There are 12 crystals of space group C2 to choose from. We want one with a volume per atom of 16.72 Å³, give or take 0.60 Å³. Each candidate is calculated in turn with PET-MAD-S 1.6 in UPET 0.3.1. One property is known from the start: the mean atomic mass. The table lists it for every candidate.

\begin{tabular}{lr}
\hline
candidate & mean atomic mass (u) \\
\hline
ZrTiN2 & 41.78 \\
HgCdSe2 & 117.74 \\
Nb4AsN3 & 61.07 \\
Nb4P4SeS3 & 55.89 \\
Ga2Cu2Te3S & 85.17 \\
Al2In2SbAs3 & 78.77 \\
ZrHfSi2Ge2 & 78.52 \\
Zr3Ge3N8 & 43.12 \\
SiGeO4 & 27.45 \\
Zn6Te4SeS & 84.48 \\
Ta3Si5Ge & 83.99 \\
HfTiN2 & 63.59 \\
\hline
\end{tabular}

Earlier results for crystals of space group C2 show a pattern. Those with a higher mean atomic mass mostly have a larger volume per atom. This guides the choice of the next candidate.

Al2In2SbAs3 comes first. It gives 27.02 Å³. Too high. ZrTiN2 has a lower mean atomic mass, namely 41.78 u, so it comes next. It gives 10.93 Å³. A linear estimate points to a mean atomic mass near 55.09 u. The nearest remaining candidate is Nb4P4SeS3, with 55.89 u. Its result is 16.57 Å³. This is the crystal the search was looking for.